The task is to find the biaxial strain in its plane that gives PtSnSe4 (single layer) a mean nearest-neighbour distance of 2.5523 Å within 0.0007 Å. Each run is a PBEsol calculation in VASP. We can run the calculations at 0, +0.5, +1 and +2 % and at no other setting.

A first calculation at 0 % returns 2.5389 Å. So far the value is too low. The next setting follows from the fact that stretching a crystal usually moves its atoms apart, which points to +1 %. Its result is 2.5455 Å.

A linear estimate from the last two points puts the target near +2.03 %. The closest setting that can be run is +2 %, and it gives 2.5524 Å. With this result inside the tolerance, the search is complete after three runs.